There are 13 point defects in crystals that contain molybdenum to choose from. We look for one with a change in volume per atom of 0.60 %, within 0.10 %. The change in volume per atom is calculated with PBE+D3(BJ) in GPAW 26.7.0, one candidate at a time. The distance to the site's neighbours of each candidate was calculated earlier. The next table gives these values.

| candidate | crystal structure | defect | mean distance to neighbours (Å) |
|---|---|---|---|
| Mo4Se3S5 | P3m1 | As-doped, cell of 36 atoms | 2.53 |
| TaMoSe4 | P-6m2 | W-doped, cell of 24 atoms | 2.55 |
| WMoTe2Se2 | P3m1 | V-doped, cell of 24 atoms | 2.58 |
| Mo4TeSeS6 | P3m1 | P-doped, cell of 36 atoms | 2.43 |
| TiMoS4 | P-6m2 | Sc-doped, cell of 24 atoms | 2.49 |
| WMoSe2S2 | P3m1 | Nb-doped, cell of 24 atoms | 2.50 |
| WMoTeS3 | P3m1 | Ga-doped, cell of 36 atoms | 2.72 |
| TaMoTe3S | P3m1 | 16.7% Bi | 2.95 |
| W2Mo2SeS7 | P3m1 | Te-doped, cell of 48 atoms | 2.70 |
| TaMoS4 | P-6m2 | 25% Cl | 2.55 |
| TaMoSe2S2 | P-6m2 | Bi-doped, cell of 24 atoms | 3.02 |
| MoTeSe | P6_3mc | As-doped, cell of 24 atoms | 2.53 |
| WMoSeS3 | P3m1 | 11.1% Bi | 2.65 |

For point defects in crystals that contain molybdenum, earlier results link two properties. A larger distance to the site's neighbours mostly comes with a larger change in volume per atom. We pick candidates with this in mind.

The first calculation is for TaMoS4 with 25% Cl. It gives 1.04 %.

The result is above the target. The next candidate should have a smaller distance to the site's neighbours. We take Sc-doped TiMoS4, whose distance to the site's neighbours is 2.49 Å. It gives 0.66 %.

This crystal meets the tolerance. The search ends after two runs.